Among 13 films with (110) faces that contain chlorine, the aim is to find one with an electron affinity of 2.5 eV, within 0.1 eV, by calculating the electron affinity with r2SCAN in VASP for one candidate after another. Values of the mean nearest-neighbour distance for all candidates are available from earlier calculations and appear below.

<table>
<tr><th>candidate</th><th>crystal structure</th><th>film</th><th>mean nearest-neighbour distance (Å)</th></tr>
<tr><td>Cs2SnCl6(110)</td><td>Fm-3m</td><td>11.0 Å</td><td>2.71</td></tr>
<tr><td>SrCl2(110)</td><td>fluorite</td><td>12.2 Å</td><td>2.97</td></tr>
<tr><td>KCl(110)</td><td>rock salt</td><td>8.8 Å</td><td>3.06</td></tr>
<tr><td>Na3BrCl2(110)</td><td>I4/mmm</td><td>5.7 Å</td><td>2.78</td></tr>
<tr><td>CsCl(110)</td><td>CsCl type</td><td>11.2 Å</td><td>3.54</td></tr>
<tr><td>CaBrCl(110)</td><td>P2/m</td><td>3.5 Å</td><td>2.72</td></tr>
<tr><td>SrCaPCl(110)</td><td>P4/mmm</td><td>12.1 Å</td><td>2.88</td></tr>
<tr><td>Rb2ICl(110)</td><td>P4/mmm</td><td>8.8 Å</td><td>3.47</td></tr>
<tr><td>CuCl(110)</td><td>zinc blende</td><td>9.4 Å</td><td>2.26</td></tr>
<tr><td>Cs2NaInCl6(110)</td><td>Fm-3m</td><td>11.1 Å</td><td>2.75</td></tr>
<tr><td>TlCl(110)</td><td>rock salt</td><td>11.2 Å</td><td>3.10</td></tr>
<tr><td>LiCl(110)</td><td>rock salt</td><td>3.6 Å</td><td>2.29</td></tr>
<tr><td>CsTlICl(110)</td><td>P4mm</td><td>3.4 Å</td><td>3.15</td></tr>
</table>

Among films with (110) faces that contain chlorine, a larger mean nearest-neighbour distance has mostly gone with a smaller electron affinity in earlier results, and this guides the search. For CsCl(110), the first candidate, the result is 0.5 eV. Next, because the value is too low, comes SrCaPCl(110), whose mean nearest-neighbour distance of 2.88 Å is smaller. Its result is 2.4 eV. Since this is within the tolerance of the target value, this crystal is the one that was looked for, found after two runs.